## Matching a target band gap within crystals that contain gallium

Among 12 crystals that contain gallium, the aim is to find one whose band gap is 6.04 eV, within 0.10 eV. Each candidate is calculated in turn with HSEsol using VASP. The geometries come from an earlier relaxation with r2SCAN.

The mean atomic mass of each candidate is already known and is listed below:

```
candidate    structure  mean atomic mass (u)
Al2Ga3InSb6       P3m1                  92.4
GaCuS2            Ama2                  49.3
AlGaInBiSb4        I-4                 113.4
Ga2In4As3P3       P3m1                  76.4
GaIn2SbAs2        Imm2                  95.2
Sc2GaInS6           R3                  46.7
GaIn3Sb2As2         Cm                 100.9
Ga2AsP            P3m1                  61.3
AlGa2InPN3          Pm                  44.3
GaIn5As3P3        P3m1                  80.1
GaBP2              R3m                  35.6
ScGaO3            Pnma                  32.5
```

Among crystals that contain gallium, a higher mean atomic mass has mostly gone with a smaller band gap in earlier results, and the search uses this as a guide.

First, GaCuS2 is calculated. Its band gap is 0.64 eV. Too low, so ScGaO3 is tried next, with a lower mean atomic mass of 32.5 u. Its result is 6.08 eV. This crystal is the one that was looked for, so the search ends after two runs.